### Films that contain phosphorus selected by electron affinity

This section identifies which of 10 films that contain phosphorus has an electron affinity of 4.675 eV, within 0.040 eV. The electron affinity is calculated for one candidate at a time with PBE in GPAW. All structures had been relaxed with PBEsol prior to the calculations reported here.

Earlier calculations give the band gap of each candidate, as listed in the following table.

```
candidate         crystal structure    film  band gap (eV)
In2TlP3(11-20)                 P3m1   6.3 Å           0.67
BaLiGaP2(100)                 I-4m2   4.0 Å           0.96
In3Sb2P(11-20)                 P3m1   6.7 Å           0.37
Al2GaAsP2(010)                 Imm2  11.7 Å           1.02
ZnSiP2(11-20)                   R3m   3.8 Å           1.54
In4SbAsP2(010)                   Cm   8.6 Å           1.13
AsP(11-20)                      R3m   5.4 Å           0.31
AlGaInP3(010)                    Cm   7.9 Å           1.37
AlGa2As2P(11-20)               P3m1   5.9 Å           0.30
Al2GaP3(11-20)                 P3m1   3.9 Å           2.11
```

For films that contain phosphorus, previous results show a smaller electron affinity in most cases where the band gap is larger. This relation directs the search. Calculated first, In4SbAsP2(010) has an electron affinity of 3.720 eV. A result below the target calls for a crystal with a smaller band gap. The next candidate, AlGa2As2P(11-20) (0.30 eV), gives 4.940 eV. Joining the two latest results by a straight line gives a band gap of roughly 0.48 eV for the target. Among those left, In3Sb2P(11-20) (0.37 eV) is nearest, and its result is 4.303 eV. This is too low, so a crystal with a smaller band gap is taken next: AsP(11-20), whose band gap is 0.31 eV. It gives 4.665 eV. The result matches the target of 4.675 eV within the tolerance, so this is the crystal that was looked for.